# Strain along [100] under uniaxial stress as a route to a target uniaxial stress in SiO2 (Ima2)

Calculations with PBE in Quantum ESPRESSO 7.5 are used to find at which strain along [100] under uniaxial stress the uniaxial stress of SiO2 (Ima2) comes to 0.12 GPa, within 0.02 GPa. Runs could be performed at -1, -0.5, +0.5 and +1 % and at no other settings.

At -1 %, the first run yields -0.17 GPa. Here the value was too low, and more stretching needs more tensile stress. The next setting chosen on that basis was -0.5 %, giving -0.10 GPa.

On a straight line through the two latest results, the target falls at about +1.07 %, and the run at +1 %, the nearest available setting, gives 0.22 GPa. Drawing a straight line through the last two results puts the target near +0.53 %, so the next run is at +0.5 %, the closest setting available. It gives 0.11 GPa. With 0.11 GPa at +0.5 %, the search ends after four runs.